This brief records a search among 10 crystals that contain magnesium for an effective hole mass of 0.239 mₑ (tolerance 0.030 mₑ). Each candidate is calculated in turn with the unnamed plane-wave code at the r2SCAN+D4 level. The band gap of each candidate is known from earlier calculations and is listed below.

```
candidate      structure  band gap (eV)
Ca2MgO3            P-3m1           4.59
MgZnAlCuTe4          I-4           1.92
CaMg2N2            P-3m1           2.82
MgGaInO4            Imma           2.98
MgZnCd2Te4            Pm           1.63
MgSbSe3              R-3           1.31
Mg2CdHg2Te5         C222           1.05
Mg4ZnCdSe6          P3m1           2.13
Mg3Zn2CdSe3S3       P31m           2.41
Mg2InAgS4          I-42m           2.25
```

Previous calculations on crystals that contain magnesium show that a larger effective hole mass is mostly found together with a larger band gap. The next candidate is chosen with this in mind.

1. Calculation begins with Mg4ZnCdSe6, which gives 0.540 mₑ.
2. The last value being too high, Mg2CdHg2Te5 follows, with a smaller band gap of 1.05 eV. It returns 0.232 mₑ.

This is the crystal that was sought, and the search ends here.